# Candidates from crystals that contain carbon with a target band gap

The aim is to find, among 17 crystals that contain carbon, one with a band gap of 1.791 eV, within 0.200 eV. Candidates are calculated one by one with rVV10 in the unnamed code. Candidates and their mean nearest-neighbour distance, from prior calculations:

| candidate | structure | mean nearest-neighbour distance (Å) |
|---|---|---|
| H17C20N2ClO4 | P1 | 1.172 |
| H3SeC4 | P2_1/c | 1.225 |
| B2TeC | R3m | 1.804 |
| PH13C16O2 | P-1 | 1.195 |
| H4SeCN2 | P2_1/c | 1.174 |
| PtH12C12N2Cl4 | P-1 | 1.308 |
| CO2 | Pnma | 1.172 |
| Ti3GeSnC3 | P3m1 | 2.163 |
| TeH3C4 | P2_1/c | 1.252 |
| SnH9C3Br | P2_1/m | 1.282 |
| As2H2C9S2Cl2 | P-1 | 1.468 |
| Si3GeSn2C6 | P-62m | 1.886 |
| H4C8N | P-1 | 1.178 |
| SnH22C16Br6N2F2 | P-1 | 1.336 |
| H9C14I | Pnma | 1.184 |
| Zr2Si4C5 | R-3m | 2.013 |
| Si5GeC4 | R3m | 1.956 |

Trend from earlier results, limited to crystals that contain carbon: larger mean nearest-neighbour distance, mostly smaller band gap. Candidates are picked accordingly.

The first candidate is Ti3GeSnC3, with a calculated band gap of 0.000 eV.

To bring the value up, B2TeC is taken next, with a smaller mean nearest-neighbour distance of 1.804 Å. It gives 0.000 eV.

Too low. The next choice is As2H2C9S2Cl2, whose mean nearest-neighbour distance is smaller at 1.468 Å. It yields 0.778 eV.

The result falls short of the target. Next is a crystal with a smaller mean nearest-neighbour distance, TeH3C4 (1.252 Å), which gives 1.732 eV.

The target value 1.791 eV is met by this crystal, and the search stops.